### Search over biaxial strain in its plane for a target mean nearest-neighbour distance of WS2 (single layer)

This search looks for the biaxial strain in its plane that gives WS2 (single layer) a mean nearest-neighbour distance of 2.409 Å ± 0.002 Å. The runs are made with Stillinger-Weber in LAMMPS. Results can be obtained at 0, +0.75, +1.5 and +3 % only.

The first run, at 0 %, gives 2.389 Å. So far the value is too low. It is known that stretching a crystal usually moves its atoms apart. This points to +0.75 % as the next setting. The result is 2.399 Å. The linear estimate from the last two runs is about +1.50 %. The next run uses the nearest available setting, +1.5 %, and gives 2.409 Å. The result is close enough to the target. No further runs are needed.